A search among crystals of space group Immm for a chosen formation energy

My question here is which of 9 crystals of space group Immm reaches a formation energy of −3.453 eV/atom, with a tolerance of 0.100 eV/atom. I answered it by calculating candidates one after another with PBE+D3(BJ) in SIESTA.

For each candidate I already have the mean nearest-neighbour distance from previous calculations, which the following table lists.

```
candidate  mean nearest-neighbour distance (Å)
Ca2BeF6                                 1.9870
Ca2MgF6                                 2.2360
K3BrCl2                                 3.1425
Mg3Zn2S5                                2.5352
Cs2CdClF3                               2.4793
Mg3Zn2O5                                2.1102
Mg3Zn2Se5                               2.6625
Ca2ZnF6                                 2.2524
Mg6SiGe2                                2.7352
```

For crystals of space group Immm, previous results indicate that the formation energy is mostly higher when the mean nearest-neighbour distance is larger. This tells me which candidate to take next. I began with Mg6SiGe2, for which the formation energy comes out as −0.241 eV/atom. As the value is too high, I went on to Mg3Zn2O5, whose mean nearest-neighbour distance of 2.1102 Å is smaller. The calculation gives −2.437 eV/atom. Too high. The next choice is therefore Ca2BeF6, with a smaller mean nearest-neighbour distance of 1.9870 Å. Its result is −3.476 eV/atom. With this, I have found the crystal sought. The search took three runs.